Among 12 crystals that contain phosphorus, one with a band gap of 1.3 eV (tolerance 0.1 eV) is sought. The band gap is calculated candidate by candidate using PBE0 in VASP 6.6.1. The crystal structures were relaxed beforehand with PBE. The candidates are listed below with their mean atomic mass, which is already known.

```
candidate    structure  mean atomic mass (u)
ZnCdP2O7            C2                 31.98
Al2SbP              Cm                 51.67
GaInAsP           P3m1                 72.61
Ga2AsP             R3m                 61.34
AlGa3P4          P-43m                 45.01
Al2Ga2AsP3          Cm                 45.16
AlIn4SbP4           Cm                 73.19
KBa2PCl2         P-6m2                 69.27
Ga2B2Sb2AsP         Pm                 63.81
BaPbPI            Pmm2                125.60
AlInSbP             Cm                 73.63
Ga6SbAsP4           Cm                 61.58
```

Earlier results for crystals that contain phosphorus show that those with a higher mean atomic mass mostly have a smaller band gap, which guides the choice of candidate. Al2SbP is tried first and gives 2.3 eV. Since this lies above the target, the next candidate is KBa2PCl2, with a higher mean atomic mass of 69.27 u. It gives 2.7 eV. Contrary to the rule of thumb, KBa2PCl2 takes the value further from the target. Evidently the mean atomic mass is not the only factor. As the result is too high, the search moves to a higher mean atomic mass, choosing AlInSbP (73.63 u). This gives 1.8 eV. The result exceeds the target, so a crystal with a higher mean atomic mass is needed. BaPbPI, with 125.60 u, gives 1.3 eV. The search is complete after four runs, as this is the crystal sought.